Among 12 crystals that contain lanthanum, you look for a shear modulus of 26.5 GPa, with a tolerance of 2.0 GPa. The calculations run one by one in SevenNet 0.13.0 with SevenNet-l3i5.

Previous calculations supply the formation energy of all candidates, listed below.

```
candidate,structure,formation energy (eV/atom)
CsLaIrO4,I4mm,-1.6894
LaTe,rock salt,-1.5959
LaLuAl2O6,Fm-3m,-3.2066
Ba3LaSi8,Cmmm,-0.3955
La2ScGaO6,Fm-3m,-2.9946
LaTiAl2O6,P-3m1,-2.8889
CsLaSb2O7,P4/mmm,-1.9352
LaRu3Pb2,P6/mmm,0.1922
LaNiPt4,Cmmm,-0.7138
LaAl2Ni,Cmmm,-0.5882
La2In8Co,P4/mmm,-0.3801
LaCo2C2,I4/mmm,-0.2217
```

Among crystals that contain lanthanum, those with a higher formation energy mostly have a lower shear modulus in earlier results, and this guides our choice. The first candidate is CsLaSb2O7, and its shear modulus comes out as 38.2 GPa. Too high, so you choose LaTe, whose formation energy is higher at -1.5959 eV/atom. The calculation gives 13.5 GPa. The last two points suggest, on a straight line, a formation energy of roughly -1.7745 eV/atom. Among the remaining crystals CsLaIrO4 is closest, at -1.6894 eV/atom. Its result is 25.6 GPa. That matches the target of 26.5 GPa, and the search ends after three runs.